Finding the biaxial strain in the (001) plane that gives Si2Ge3Sn (I-4m2) a target density

I look for the biaxial strain in the (001) plane at which the density of Si2Ge3Sn (I-4m2) comes to 4.536 g/cm³, within 0.020 g/cm³, using PBE in CP2K 2026.2. The available settings are -3, -1.5, 0, +1.5 and +3 %, and I have no runs between them.

The run at 0 % comes first and gives 4.446 g/cm³.
The value so far is too low. Since stretching a crystal usually lowers its density, I moved to −1.5 %, which gave 4.532 g/cm³.
This is within the tolerance, so I stopped after two runs.